Screening crystals that contain nitrogen for a given density of states near the Fermi level

Here 9 crystals that contain nitrogen are screened for a density of states near the Fermi level of 0.37 states/eV per atom, within 0.01 states/eV per atom. The density of states near the Fermi level of each candidate is computed separately with BLYP in Quantum ESPRESSO 7.5. Structural relaxation preceded these calculations and was done with r2SCAN. The candidates and their known mean atomic masses are listed below.

```
candidate  structure  mean atomic mass (u)
Ti2NbN3         Immm                 38.44
HfTaN           P31m                124.48
TiW3N2          Imm2                104.57
ZrHf4N5       I4/mmm                 87.52
Ta6CN2          P312                125.08
Pb2BrN          R-3m                127.08
TaNb4N5         C2/m                 62.26
Ti2N          rutile                 36.58
Ga4Sb2PN         R3m                 70.92
```

Within crystals that contain nitrogen, earlier results show a trend. Those whose mean atomic mass is higher mostly have a density of states near the Fermi level that is lower. This trend guides which candidate is taken next. The first candidate is Ti2NbN3. Its density of states near the Fermi level comes out as 0.45 states/eV per atom. Since the result is too high, TaNb4N5 is chosen next for its higher mean atomic mass of 62.26 u. It yields 0.37 states/eV per atom. The target was 0.37 states/eV per atom, and this result lies within the tolerance. This crystal is therefore the one that was sought.